### Screening crystals that contain gallium by net spin moment per atom

The question was which of 8 crystals that contain gallium has a net spin moment per atom of 0.85 μB, within 0.03 μB. The net spin moment per atom had to be calculated with LDA in Quantum ESPRESSO for one candidate at a time. The structures were not relaxed in these calculations but had been relaxed with PBEsol before. As a starting point, here are the densities of states near the Fermi level of the candidates from earlier calculations.

| candidate | structure | DOS within 0.2 eV of the Fermi level (states/eV per atom) |
|---|---|---|
| GaFe3C | Pm-3m | 1.025 |
| V2AlGaO6 | R3 | 0.590 |
| GaCo2NiN | P4/mmm | 0.751 |
| MnGa2SiO6 | P-6m2 | 0.182 |
| GaFe2Co | Heusler | 1.201 |
| La2MnGa6 | Fm-3m | 0.354 |
| Mn2GaNiN | P4/mmm | 0.587 |
| GaFe2Au | Heusler | 0.968 |

Among crystals that contain gallium, a higher density of states near the Fermi level has mostly gone together with a larger net spin moment per atom in earlier results, and this guided the search.

The first calculation, for V2AlGaO6, gave 0.24 μB. That is too low, so I took a crystal with a higher density of states near the Fermi level next: GaFe2Co, with a density of states near the Fermi level of 1.201 states/eV per atom. It gave 1.36 μB. On a straight line through the two latest results, the target corresponds to a density of states near the Fermi level of about 0.923 states/eV per atom. Among the remaining crystals, GaFe2Au is closest at 0.968 states/eV per atom. It gave 1.09 μB. A linear estimate from the last two results gives a density of states near the Fermi level of about 0.761 states/eV per atom. The closest remaining candidate is GaCo2NiN, with 0.751 states/eV per atom, which gave 0.26 μB. I regret that the search ended without finding a crystal that meets the requirement. By the rule that guided it and by the results obtained, the density of states near the Fermi level of the wanted crystal should fall between 0.751 states/eV per atom and 0.968 states/eV per atom. No untried candidate lies in that interval. Of all the crystals computed, GaFe2Au came closest, with 1.09 μB.